Which of the crystals of four elements reaches the wanted transverse speed of sound

Which of 14 crystals of four elements reaches a transverse speed of sound of 4.311 km/s, within 0.100 km/s? To answer this, the transverse speed of sound is computed with SevenNet-l3i5 in SevenNet for one candidate at a time.

Earlier calculations already provide the volume per atom for every candidate, and these values are collected in the following table.

```
candidate	structure	volume per atom (Å³)
Ni3PtSi3Ge	Pm	13.277
NbCr2MoN2	P4mm	11.188
Li2NbVO6	R-3	10.323
MgZnSn2O6	R3	11.834
Cs4NbTlBr12	R-3m	41.156
ZnHg4Te4Se	I-4	34.099
AlGaIn2S6	P-6m2	21.517
BaSrZr2O6	Pmm2	15.136
Ba2HfPbO6	P4/mmm	15.627
MgPbTeSe	R3m	28.374
CoNi3Si3Ge	Pm	12.392
ZrHfGe2O8	P-1	11.302
La3Al2GaO9	P-3m1	11.361
TiTaNbC3	I4mm	11.017
```

The choice is guided by earlier results for crystals of four elements, where the transverse speed of sound is mostly lower when the volume per atom is larger.

For La3Al2GaO9, the first crystal calculated, the transverse speed of sound is 3.998 km/s. With the last result too low, Li2NbVO6 is chosen next for its smaller volume per atom of 10.323 Å³. Its calculation gives 4.372 km/s. With this value the crystal meets the requirement, and no further candidates need to be calculated.